Screening crystals that contain hydrogen for a target minimum direct gap

Which of 13 crystals that contain hydrogen has a minimum direct gap of 3.817 eV, to within 0.100 eV? To answer this, the minimum direct gap is calculated for one candidate at a time, with PBE+D3(BJ) in GPAW 26.7.0.

The mean atomic mass is already known for every candidate and is listed in the table below.

\begin{tabular}{lr}
\hline
candidate & mean atomic mass (u) \\
\hline
K2CaH2Cl2 (P4/mmm) & 27.31 \\
ZrP2H2O6 (P-3m1) & 22.83 \\
AgSbH4O4 (P2/m) & 29.77 \\
ZnCdH2F2 (Cmmm) & 36.30 \\
ScHS2 (Cmc2\_1) & 27.52 \\
K2CaH2I2 (P4/mmm) & 53.44 \\
CuH (wurtzite) & 32.28 \\
BeCdH2F2 (Cmmm) & 26.91 \\
SnH4 (Pban) & 24.55 \\
AuHO (Aem2) & 71.33 \\
CaHBr (P4/nmm) & 40.33 \\
CsH (rock salt) & 66.96 \\
ZrV2H2O6 (P-3m1) & 26.47 \\
\hline
\end{tabular}

For crystals that contain hydrogen, previous results indicate that the minimum direct gap is mostly smaller where the mean atomic mass is higher. The search makes use of this when choosing the next crystal.

The search begins with K2CaH2I2, for which the calculation gives 3.547 eV.

The result is below the target. We therefore move to a lower mean atomic mass and take CaHBr (40.33 u), which gives 3.854 eV.

Since this agrees with 3.817 eV, the crystal sought has been found, after two runs.